Finding the share of Cl replaced by Br that gives NaCl (rock salt) the wanted entropy at 298 K

For NaCl (rock salt), the entropy at 298 K should come to 41.83 J/(K·mol of atoms), within 0.40 J/(K·mol of atoms), and the task is to find the share of Cl replaced by Br that does this. Calculations are made with PBEsol in Quantum ESPRESSO. Runs are possible only at the following settings: 0, 25, 50, 75 and 100 %.

Starting at 0 %, the calculation gives 35.97 J/(K·mol of atoms). Only one direction is open now. The first run used the setting at the edge of the range and fell short, so the next run uses 25 %. Its result is 38.25 J/(K·mol of atoms).

From the last two runs, a linear estimate gives 64 %. The closest setting available is 75 %, and it gives 41.91 J/(K·mol of atoms). With this result inside the tolerance, the search is complete after three runs.